### The mean nearest-neighbour distance of CrPbO4 (Cmmm) as a function of biaxial strain in the (001) plane

At which biaxial strain in the (001) plane does the mean nearest-neighbour distance of CrPbO4 (Cmmm) come to 1.9944 Å, within 0.0010 Å? I answered this with SevenNet-l3i5 calculations in SevenNet. The available settings are -1, -0.5, 0, +0.5 and +1 %. No runs are possible between or beyond these values.

I began with a run at 0 % and got 1.9828 Å. The current value is too low. Stretching a crystal usually moves its atoms apart, so I chose +0.5 % as the next setting. It gave 1.9883 Å. Following a straight line through the last two runs leads to about +1.05 %. The nearest available setting, +1 %, gave 1.9942 Å. Since this lies within the tolerance, no further runs were needed. The search took three runs in total.